We want to find the share of Ga replaced by Al at which GaN (wurtzite) has a mean nearest-neighbour distance of 1.938 Å, with a tolerance of 0.003 Å. To do this, we run PET-MAD-S 1.6+D3(BJ) calculations in UPET at several settings. The available settings are 0, 12.5, 62.5, 75 and 100 %. Any answer therefore has to be one of these values.

Our first calculation is at 12.5 %. The result is 1.921 Å.

That is lower than we want. One run alone does not show which way the setting should change, so a second run follows at 62.5 %, giving 1.892 Å.

That moved us away from the target. We therefore go to the other side, to 0 %, and get 1.940 Å.

That is close enough to the target of 1.938 Å, and no further runs were needed. In total the search took three runs.